At what biaxial strain in the plane normal to [111] does the volume per atom of BAs (zinc blende) reach 13.37 Å³, within 0.03 Å³? This is determined by calculations with r2SCAN in the unnamed code. The runs are restricted to the settings -2.5, -2.08, -1.67, -1.25, -0.83, -0.42 and 0 %. Intermediate values cannot be computed.

The initial run at −1.67 % gives a value of 13.28 Å³. As stretching a crystal usually gives it more volume, and the present result is too low, the setting −0.42 % lies on the appropriate side. Its run gives 13.58 Å³.

A linear estimate through the two latest runs gives about −1.30 %. The run at the nearest setting, −1.25 %, yields 13.38 Å³. This value meets the tolerance, and no further runs are needed.